Sequential r2SCAN calculations in VASP are used to identify, among 11 crystals of four elements, a crystal with an effective electron mass of 0.716 mₑ within 0.020 mₑ.

For each candidate, the band gap is available from earlier calculations and is given in the table below.

| candidate | structure | band gap (eV) |
|---|---|---|
| Zn2Hg2PbS5 | Imm2 | 1.3 |
| AlInBN3 | P3m1 | 1.4 |
| La2LuScO6 | R3 | 4.0 |
| ZrSnPb2O6 | I4/m | 2.8 |
| KAlSiO4 | P31c | 5.2 |
| Ba3ZrTi2O9 | Cmmm | 2.5 |
| Zn5Hg3SeS7 | P3m1 | 0.6 |
| LaScAl2O6 | P-3m1 | 4.0 |
| Al5Ga3Sb3As5 | Cm | 0.7 |
| Zn4SiGe3N8 | P1 | 2.4 |
| Cs2SnPbCl6 | Fm-3m | 1.7 |

Earlier results for crystals of four elements show that a larger band gap mostly accompanies a larger effective electron mass. This trend guides the choice of candidates.

1. The first calculation, for Al5Ga3Sb3As5, yields 0.081 mₑ.
2. The value falls short of the target. Zn4SiGe3N8, whose band gap is larger at 2.4 eV, is calculated next. It gives 0.238 mₑ.
3. The last value lies below the target. Moving to a larger band gap, La2LuScO6 (4.0 eV) is calculated, and 0.717 mₑ is obtained.

This crystal meets the criterion. The search ends after three runs.